We want to find the share of Cd replaced by Zn at which CdO (rock salt) has a volume per atom of 12.363 Å³, give or take 0.200 Å³. To find it, we run r2SCAN calculations in the unnamed plane-wave code. The available settings are limited to 0, 25, 50, 75 and 100 %.

At 0 %, the first calculation yields 13.027 Å³. The value from the first run, made at one end of the range of settings, is too high. The remaining candidates all lie on one side of it. Taking 50 % next, we get 11.569 Å³. A linear estimate from the last two runs points to about 23 %. The nearest setting we can use is 25 %, and it gives 12.336 Å³. This is close enough to the target, and no further runs are needed.